**Searching crystals of space group P2_1/c for a given maximum zone-centre phonon frequency without LO shift**

We seek, among 12 crystals of space group P2_1/c, one with a maximum zone-centre phonon frequency without LO shift of 208.69 cm⁻¹ (tolerance 20.00 cm⁻¹). Candidates are calculated one by one with PBEsol in VASP 6.6.1. Earlier calculations give the mean nearest-neighbour distance of each candidate, listed below.

```
candidate,mean nearest-neighbour distance (Å)
HfTiO4,1.9683
RuAsS,2.3263
HfSe2,2.6413
PdPtTe4,2.7054
HfS2,2.5100
HfO2,2.0654
BaZrAl2O6,1.8703
RbInBr4,2.7548
La2CdSnO6,2.1461
TiGeO4,1.9006
LiScTe4,2.8182
KAgO2,2.1509
```

Among crystals of space group P2_1/c, a larger mean nearest-neighbour distance has mostly gone with a lower maximum zone-centre phonon frequency without LO shift in earlier results, and we use this to choose.

The calculation for HfTiO4, taken first, gives 800.23 cm⁻¹. Since the value exceeds the target, we choose a larger mean nearest-neighbour distance: RbInBr4 (2.7548 Å), which gives 221.43 cm⁻¹. This is the crystal we were looking for, so the search ends here.